We want the density of Mg (hcp) to come to 1.90 g/cm³, give or take 0.01 g/cm³, and we look for the pressure that does this. Each run is a PET-OMAD-S calculation in UPET. Our choice is restricted to 0, 0.5, 1 and 2 GPa, because these are the only settings at which a run can be done.

We start at 0 GPa and obtain 1.80 g/cm³. The value so far is too low. Since pressure raises the density, the next run uses 1 GPa, which gives 1.85 g/cm³. The linear estimate from the two latest results is about 2.00 GPa. The closest setting to that is 2 GPa, which gives 1.90 g/cm³. This is close enough to 1.90 g/cm³, so the search is complete after three runs.